## Screening crystals that contain carbon for a set minimum direct gap

The task is to find, among 14 crystals that contain carbon, a crystal with a minimum direct gap of 3.974 eV give or take 0.200 eV. We work through the candidates one by one, using PBE in CP2K 2026.2.

The table below gives the volume per atom for each candidate, taken from earlier calculations.

\begin{tabular}{lrr}
\hline
candidate & structure & volume per atom (Å³) \\
\hline
KYC4 & C2/m & 18.3 \\
CaMgC2O6 & R-3 & 11.2 \\
HfSi4C5 & I-4m2 & 11.5 \\
MgCdC2S6 & R-3 & 20.0 \\
Si4PbC5 & I-4m2 & 11.9 \\
Si3C2O10 & C2 & 15.3 \\
Sc3C2Cl & P-3m1 & 15.1 \\
Al2TeC & R3m & 19.6 \\
CO2 & P3\_121 & 7.4 \\
CO2 & P3\_221 & 7.4 \\
CO2 & Fd-3m & 10.8 \\
SiPbC2 & P3m1 & 14.6 \\
MgAl2C2 & P-3m1 & 11.6 \\
Si3Ge3SnC & Cm & 20.3 \\
\hline
\end{tabular}

Earlier results for crystals that contain carbon show that those with a larger volume per atom mostly have a smaller minimum direct gap. We use this to guide the choice among the candidates.

The first candidate is MgAl2C2, and its minimum direct gap comes out at 2.929 eV.

That is too low, so next we take a crystal with a smaller volume per atom: CO2 (Fd-3m), whose volume per atom is 10.8 Å³. It gives 3.963 eV.

With that, this crystal meets the target of 3.974 eV, and no further candidates need checking.